## Finding a crystal with a chosen electron affinity among films that contain tellurium

Among 16 films that contain tellurium, we look for one with an electron affinity of 4.7 eV within 0.1 eV, calculating the electron affinity with PBEsol in GPAW for one candidate at a time.

Earlier calculations give the band gap of each candidate, as the following table lists.

```
candidate          crystal structure                     film  band gap (eV)
Ge2TeS(11-20)                    R3m                   10.0 Å          0.516
Cd2TeSe(11-20)                   R3m                    8.9 Å          1.332
HgTe(11-20)                 wurtzite                    6.9 Å          1.178
Ge3SnTe2Se2(010)                  Cm                    6.2 Å          0.506
InBiTe2(11-20)                  R-3m                    4.5 Å          0.334
BaSrTe2(110)                       –  10 Å, Sr at the surface          1.574
KInTe2(101)                   I4/mcm                    5.5 Å          1.846
Na2Li2TeSe(11-20)                R3m                    7.1 Å          2.218
PdTe2(001)                      Pa-3                    6.6 Å          0.192
Zn6Te5Se(100)                     C2                   12.7 Å          1.577
AlInTeC(11-20)                   R3m                    3.6 Å          0.926
Sb4Te3Se3(110)                   P-1                   14.0 Å          0.325
SnPbTe2(110)                  P4/mmm                    6.4 Å          0.708
Cd2TeS(11-20)                    R3m                    4.4 Å          2.064
BaAl2Te4(100)                   I422                   12.7 Å          1.796
Mg2ZnHg2Te5(010)                  Cm                    9.0 Å          1.464
```

Among films that contain tellurium, a larger band gap mostly goes with a smaller electron affinity, according to earlier results. The search uses this to pick the next candidate. Our first calculation, for InBiTe2(11-20), gives an electron affinity of 4.0 eV. The value falls short of the target, so we move to PdTe2(001), whose band gap of 0.192 eV is smaller. It gives 4.7 eV. The result matches the target within the tolerance, which identifies this crystal as the one sought.